The aim is to find the biaxial strain in the (001) plane at which TaIr3 (Cu3Au type) has a density of 20.897 g/cm³, to within 0.040 g/cm³. Each run uses vdW-DF-C09 in SIESTA 5.4.2. Runs can be performed at 0, +0.75, +1.5 and +2.25 % and at no other settings.

A first calculation at +2.25 % yields 20.809 g/cm³.

So far the result is too low. It is known that stretching a crystal usually lowers its density. The search therefore moves to +1.5 %, which gives 20.996 g/cm³.

The search ends without a match. Settings +1.5 % and +2.25 % are neighbours, and their results bracket the target of 20.897 g/cm³. Neither is within the tolerance. The nearest result is 20.809 g/cm³, from +2.25 %. Linear interpolation places the target at about +1.90 %.